### Locating a prescribed Debye temperature within a set of crystals of space group R3m that contain phosphorus

The search covers 13 crystals of space group R3m that contain phosphorus. The target is a Debye temperature of 408.5 K with a tolerance of 10.0 K, and each candidate is calculated singly with PET-OMAD-S in UPET 0.3.1. The candidates and their known mean atomic masses are listed below.

\begin{tabular}{lr}
\hline
candidate & mean atomic mass (u) \\
\hline
Ga5As2PN2 & 55.7 \\
Ga7As5P2 & 66.0 \\
AlBP2 & 24.9 \\
Sr3VPO8 & 36.4 \\
AlGa4P4N & 44.4 \\
Ga3In2As4P & 76.9 \\
Ga5SbAs2P2 & 68.2 \\
Al7SbAs5P & 51.2 \\
In4SbAs2P & 95.2 \\
Al3In2As2P3 & 55.3 \\
Al4Ga3As2P5 & 44.4 \\
GaBP2 & 35.6 \\
InBP2 & 46.9 \\
\hline
\end{tabular}

Earlier results for crystals of space group R3m that contain phosphorus show that the mean atomic mass and the Debye temperature mostly move in opposite directions. This trend guides the choice of candidates.

The calculation begins with Ga7As5P2 and yields 327.9 K.

Since the result is too low, a candidate with a lower mean atomic mass is chosen. Al7SbAs5P has a mean atomic mass of 51.2 u and gives 357.0 K.

Fitting a straight line through the last two results points to a mean atomic mass of about 25.0 u. AlBP2 is the closest candidate left, at 24.9 u, and gives 647.2 K.

The last two results define a straight line that meets the target at a mean atomic mass near 46.5 u. The candidate InBP2, with 46.9 u, comes closest. The calculation gives 404.7 K.

This crystal meets the target of 408.5 K within the tolerance. Four runs were needed in total.